Calculations with PBE in VASP are used to find which of 15 crystals that contain aluminium has a density of 3.549 g/cm³, within 0.200 g/cm³. They are made for one candidate at a time. The following table lists the known mean atomic mass of every candidate.

```
candidate	mean atomic mass (u)
AlGaCu2S4 (I-4)	44.0
Al3SbAsP3 (Pmm2)	46.3
AlH3O3 (P2_12_12_1)	11.1
MgAl2GeC (P3m1)	32.6
Li2AlGaO4 (C222_1)	21.8
Al2Ga3In3Sb8 (P3m1)	98.9
Al3CoNiRu (P4mm)	49.9
Al5Co2Rh3 (C2/m)	56.2
Ba4Nb2AlFeO12 (Amm2)	50.5
BaLaAl2Ge2 (Pmm2)	79.2
Zr3TaAl2C2 (P3m1)	66.6
Al5Sb2AsP2 (P1)	51.5
Al2B2PN3 (Cm)	18.6
Al3Cu3WMo (Pmm2)	68.9
Al2CoNi2 (I4/mmm)	46.1
```

For crystals that contain aluminium, previous results indicate that the mean atomic mass and the density tend to rise together, those with a higher mean atomic mass mostly having a higher density. We use this to pick candidates.

We begin with Al3CoNiRu and obtain 6.643 g/cm³. The result lies above the target. We therefore turn to a crystal with a lower mean atomic mass, namely AlH3O3 (11.1 u), and obtain 2.694 g/cm³. A straight line through the last two points meets the target at a mean atomic mass of about 19.5 u. The nearest candidate left, Al2B2PN3 with 18.6 u, gives 3.104 g/cm³. Joining the last two results by a straight line, we expect the target at a mean atomic mass of about 26.7 u. Among those left, Li2AlGaO4 (21.8 u) is nearest and gives 3.247 g/cm³. Too low. Following the rule of thumb, we choose MgAl2GeC, whose mean atomic mass of 32.6 u is higher, and find 3.448 g/cm³. Since the result is within the tolerance, the search has found its crystal.